## Finding a crystal with a target band gap among crystals that contain nitrogen

The task is to find a band gap of 3.05 eV, within 0.20 eV, among 15 crystals that contain nitrogen. Candidates are calculated one at a time using G0W0@PBEsol in VASP. The crystal structures had been relaxed with r2SCAN before these calculations.

We start from the mean atomic mass of each candidate, already available and shown below.

| candidate | mean atomic mass (u) |
|---|---|
| KNO3 (R3m) | 20.2 |
| Y3AlInN5 (Cm) | 47.9 |
| Si6GeSn5N16 (P1) | 37.8 |
| CaCN2 (R-3m) | 20.0 |
| B2PN (P-4m2) | 16.7 |
| ZrPN3 (Amm2) | 32.8 |
| YScIn2N4 (Cm) | 52.4 |
| AlB2N3 (Cmc2_1) | 15.1 |
| YGaN2 (P-4m2) | 46.7 |
| Sc2AlIn3N6 (C2/m) | 45.4 |
| MgCN2 (R-3m) | 16.1 |
| NaN3 (R-3m) | 16.3 |
| GaBN2 (P-4m2) | 27.1 |
| ZrN (rock salt) | 52.6 |
| YZnSiN3 (Cc) | 37.4 |

In earlier results for crystals that contain nitrogen, the mean atomic mass and the band gap mostly moved in opposite directions, with a higher mean atomic mass matching a smaller band gap. This informs which candidate comes next.

We begin with KNO3, which gives 7.05 eV.

The result exceeds the target. We move to a higher mean atomic mass and take YGaN2 (46.7 u), which yields 1.24 eV.

From the last two results, a linear estimate points to a mean atomic mass of roughly 38.4 u. Among those left, Si6GeSn5N16 is closest with 37.8 u. It returns 2.98 eV.

That meets the target of 3.05 eV within the tolerance. The search ends here, after three runs.